A search was made for the pressure at which the density of BaZnF4 (R-3m) equals 5.317 g/cm³ to within 0.060 g/cm³, using PBE+D3(BJ) as implemented in VASP. Calculations are available only at 0, 5, 10 and 15 GPa, so the search is confined to these settings.

At 0 GPa, the initial run yields 5.003 g/cm³.
It is known that pressure raises the density. As the result so far was too low, the search continued with 5 GPa, yielding 5.321 g/cm³.
This is close enough to the target of 5.317 g/cm³, and the search ended after two runs.
By interpolation, the value would equal 5.317 g/cm³ precisely at approximately 4.94 GPa.